**Step by step: choosing the biaxial strain in the (001) plane for a wanted minimum direct gap in PbTiO3 (P4mm)**

The task was to find the biaxial strain in the (001) plane that brought the minimum direct gap of PbTiO3 (P4mm) to 2.6 eV, within 0.1 eV. Each run was a PBEsol calculation done in GPAW. We restricted ourselves to -1, 0, +1 and +2 %, because no calculations could be carried out at any other setting.

The first run, at 0 %, gave 2.2 eV. That was too low. To learn which way the value changed, we ran a second calculation at +2 %, which gave 1.8 eV. Because the last step went the wrong way, we turned around and tried -1 %. The result was 2.6 eV. This met the target of 2.6 eV within the tolerance, so we stopped.